Which of these 12 films with (311) faces has a surface energy of 1.235 J/m², within 0.080 J/m²? The surface energy is calculated for one candidate at a time with PBEsol in VASP. We have the mean nearest-neighbour distance for all candidates from earlier calculations. They are listed here.

```
candidate   crystal structure    film  mean nearest-neighbour distance (Å)
Co(311)                   fcc  10.4 Å                                 2.39
Al2Pd(311)       antifluorite   8.9 Å                                 2.49
Na2Te(311)       antifluorite   8.7 Å                                 2.93
Al(311)                   fcc   6.1 Å                                 2.80
Au(311)                   fcc   6.2 Å                                 2.77
Mg(311)                   fcc   5.4 Å                                 3.05
Li2Te(311)       antifluorite  11.8 Å                                 2.67
NiCu2(311)           fluorite  11.4 Å                                 2.31
Ni(311)                   fcc   9.4 Å                                 2.39
La(311)                   fcc  10.8 Å                                 3.51
Cu(311)                   fcc  10.7 Å                                 2.47
NiSi2(311)           fluorite   8.1 Å                                 2.29
```

We can use a trend seen before in films with (311) faces: a larger mean nearest-neighbour distance mostly comes with a lower surface energy. It points to the next candidate.

The first candidate is Al(311). Its surface energy comes out at 1.117 J/m². That is too low, so next is a crystal with a smaller mean nearest-neighbour distance. This is Au(311), at 2.77 Å, and it gives 1.204 J/m². This crystal meets the target, and we stop.